### The density of Si2GeO6 (C222) as a function of biaxial strain in the (100) plane

The aim is to find the biaxial strain in the (100) plane that brings the density of Si2GeO6 (C222) to 2.82 g/cm³, to within 0.01 g/cm³. Calculations use PBEsol in GPAW. The available settings are -2, -1, 0, +1 and +2 %, and runs are limited to these.

A first run at -2 % returns 2.85 g/cm³. Next comes 0 %, chosen because stretching a crystal usually lowers its density and the value so far is too high. This run gives 2.79 g/cm³. Next, a linear estimate: about -1.0 %. The nearest available setting is -1 %, and it gives 2.82 g/cm³. Since this falls within the tolerance, no further run is needed.